Using MACE-MPA-0 in MACE 0.3.16, we search for the strain along [100] under uniaxial stress that gives W2Si3Ge (Amm2) a volume per atom of 14.02 Å³, within a tolerance of 0.02 Å³. In this set of calculations, runs are possible at -2, -1, 0, +1 and +2 % and nowhere in between.

A first run at +2 % comes out at 14.10 Å³. So far the result is too high. We know that stretching a crystal usually gives it more volume. That points us to +1 %, and this run gives 14.01 Å³.

That meets the target, so we stop after two runs. Interpolated between the runs, the setting for exactly 14.02 Å³ comes out near +1.11 %.